Using PBE in GPAW, we look for the strain along [100] under uniaxial stress at which BaSrCu2O4 (Amm2) reaches a mean nearest-neighbour distance of 2.069 Å, allowing 0.001 Å either way. Runs can only be done at the following settings: -1.6, -0.8, 0, +0.8 and +1.6 %.

We start at +0.8 % and get 2.073 Å. That is too high, and from one run we cannot tell which way to go, so the second run is at 0 %. It gives 2.078 Å. Drawing a straight line through the last two results puts the target near +1.44 %. We run the closest setting, +1.6 %, and get 2.069 Å. That lands within the tolerance, so we are done after three runs.